### Tuning the lattice parameter c of WMo2O9 (P-3m1) through the pressure

This section searches for the pressure at which WMo2O9 (P-3m1) has a lattice parameter c of 6.524 Å, within 0.003 Å. The runs use PBEsol in the unnamed code. The data set covers 0, 2.5, 5 and 7.5 GPa and no intermediate settings.

At 0 GPa, the starting run gives 6.566 Å.
It is known that pressure usually shortens the lattice parameters. With the current value too high, the next setting is 2.5 GPa, and it gives 6.543 Å.
Following a straight line through the last two points, the target should be reached near 4.6 GPa. At 5 GPa, the closest available setting, the result is 6.522 Å.
With the target of 6.524 Å met within the tolerance, the search ends.